This part of the data set looks for a crystal among 12 crystals of space group Pm-3m whose density is 2.03 g/cm³, to within 0.30 g/cm³. Candidates are calculated one after the other with r2SCAN in VASP 6.6.1.

The known mean atomic masses of the candidates are given in the table that follows.

\begin{tabular}{lr}
\hline
candidate & mean atomic mass (u) \\
\hline
Os & 190.2 \\
Li3ClO & 14.5 \\
Ca & 40.1 \\
Li & 6.9 \\
Se & 79.0 \\
C & 12.0 \\
K3OF & 30.5 \\
V & 50.9 \\
Mg3SiO & 23.4 \\
Yb & 173.1 \\
La & 138.9 \\
Lu & 175.0 \\
\hline
\end{tabular}

In earlier results for crystals of space group Pm-3m, a higher density mostly appears together with a higher mean atomic mass, and the search used this relation to decide which candidates to calculate. The search starts with V, whose density comes out at 5.90 g/cm³. Since the value lies above the target, the search moves to a lower mean atomic mass and takes Li (6.9 u), which yields 0.57 g/cm³. From a straight line through the previous two points, the target should correspond to a mean atomic mass of about 19.0 u. The candidate nearest to this is Mg3SiO, with 23.4 u, which gives 2.67 g/cm³. Drawing a straight line through the two most recent results places the target near a mean atomic mass of 18.4 u. The nearest remaining candidate is Li3ClO (14.5 u), which yields 2.12 g/cm³. This crystal is therefore the one the search was looking for, found after four runs.